This search aimed to find the strain along [100] under uniaxial stress that brings the band gap of AlGa3O6 (Cm) to 2.590 eV, within 0.006 eV. All runs used PBE in GPAW 26.7.0 with local orbitals. The crystal structures had been relaxed with PBEsol before these calculations. Runs were only possible at 0, +1.2, +2.4 and +3.6 %.

A first run was made at 0 % and gave 2.627 eV. After the first run at the end of the range gave too high a value, the only settings left were on one side of it. We ran +2.4 % next. The result was 2.546 eV. A straight line through the last two runs reached the target at about +1.1 %. The nearest available setting was +1.2 %, which gave 2.587 eV. This was close enough to 2.590 eV, which ended the search after three runs.